### Tuning the volume per atom of Mn3GaFe3Bi (P-6m2) by strain along [0001] under uniaxial stress

For Mn3GaFe3Bi (P-6m2), the strain along [0001] under uniaxial stress that gives a volume per atom of 13.52 Å³, within 0.01 Å³, is sought with PBE calculations in GPAW. Runs can be made at -3, -2, -1 and 0 % and at no other settings.

At 0 %, the result is 13.58 Å³. The current value is too high. As stretching a crystal usually gives it more volume, the search steps to -2 % and obtains 13.47 Å³.

A straight line through the last two runs reaches the target at about -1.1 %. The nearest available setting, -1 %, gives 13.52 Å³. That is close enough to 13.52 Å³, within tolerance, so no further run is made.